Among 13 crystals that contain oxygen, which one has an effective electron mass of 0.63 mₑ, within 0.05 mₑ? BLYP calculations in SIESTA are run for one candidate at a time. From earlier calculations, the candidates have the following values of band gap.

```
candidate                 band gap (eV)
KTaO3 (cubic perovskite)          1.982
NaLaHf2O6 (I-42m)                 3.657
Si2SnO6 (C222)                    2.800
TiSiO4 (F-43m)                    3.927
HfSi3PbO9 (P-6c2)                 3.539
SiGeO4 (Cc)                       3.947
La2PbO4 (Cmcm)                    2.730
SrZrO3 (I4/mcm)                   3.527
SrCaTiSnO6 (Pmmm)                 2.142
ZrHfPb2O6 (P4mm)                  2.328
Hf2AlCuO6 (R3)                    1.934
NaTaO3 (P4/mbm)                   2.159
TaNbO5 (Pmc2_1)                   2.502
```

Trend for crystals that contain oxygen: larger band gap, mostly larger effective electron mass. Used to guide the search.

First candidate: Si2SnO6, with 0.74 mₑ. Too high, so the search moves to a smaller band gap. La2PbO4 has 2.730 eV and gives 0.66 mₑ. This crystal meets the target. Done.